Among 14 crystals of space group P6/mmm, a crystal with a volume per atom of 17.589 Å³ ± 0.600 Å³ is sought. Candidates are calculated one after another using VASP 6.6.1 at the PBEsol level.

For guidance, the mean atomic mass of every candidate, known in advance, is tabulated below.

```
candidate  mean atomic mass (u)
RhSn                     110.81
ZnC6                      19.64
CaZn9Co2                  62.20
BaPd5                    111.57
CaHfPt10                 180.78
Li4CuAsF3                 24.80
HfPt6Si6                 116.73
LuCo5                     78.27
YSb2                     110.81
ScCo3B2                   40.56
NaCdC12                   19.97
Sc2Ta2Al3                 76.11
NbFe6Si6                  45.88
LaPb2                    184.44
```

The choice of candidates is guided by earlier results for crystals of space group P6/mmm, in which a higher mean atomic mass mostly goes with a larger volume per atom.

Starting with LaPb2, a value of 30.570 Å³ was obtained.

As the last result is too high, CaZn9Co2, with a lower mean atomic mass (62.20 u), was calculated next and gave 14.595 Å³.

A straight line through the last two results put the target at a mean atomic mass of about 85.11 u. Of the remaining candidates, LuCo5 came nearest (78.27 u) and gave 12.825 Å³.

This step, with LuCo5, went the wrong way despite the rule of thumb, and the mean atomic mass alone clearly does not settle the matter. The search is continued. To bring the value up, the next pick had a higher mean atomic mass. It was HfPt6Si6, whose mean atomic mass was 116.73 u, and the result was 15.321 Å³.

Being below the target, the result points to a higher mean atomic mass. For CaHfPt10 (mean atomic mass 180.78 u), the calculation gave 17.409 Å³.

This crystal reproduces 17.589 Å³ within the tolerance and is therefore the one that was looked for.